The question here is at which biaxial strain in the (0001) plane the in-plane stress of Co3NiSi4 (R3) reaches 8.081 GPa, within 1.000 GPa. We answer it with PET-OMat-S calculations in UPET. The available settings are limited to -3, -1.5, +1.5 and +3 %.

Our first try is at +1.5 %, which gives 5.508 GPa. Our current value is too low, and more stretching needs more tensile stress. The search therefore moves to +3 %, which gives 10.491 GPa. No setting reaches the target. The settings +1.5 % and +3 % are neighbours, and the target of 8.081 GPa lies between their results, but neither result is within the tolerance. The closer one is +3 %, with 10.491 GPa. A straight line between the two results would reach the target at about +2.3 %.